Choosing the pressure for a target mean nearest-neighbour distance in TiMoTe2Se2 (Pm)

Our goal here: a mean nearest-neighbour distance of 2.5959 Å for TiMoTe2Se2 (Pm), within 0.0004 Å, by choosing the right pressure. All runs are done with PBE+D3(BJ) in GPAW 26.7.0. The available settings are 0, 0.5, 1 and 1.5 GPa. Nothing in between can be computed.

At 1.5 GPa, our first calculation gives 2.5873 Å. It helps to remember that pressure usually brings the atoms closer together. Our value is too low, so 1 GPa is the next setting on the right side, and it gives 2.5900 Å. Drawing a straight line through the last two results, the target lies near -0.09 GPa. The nearest available setting, 0 GPa, gives 2.5957 Å. That is close enough to 2.5959 Å, and the search ends after three runs.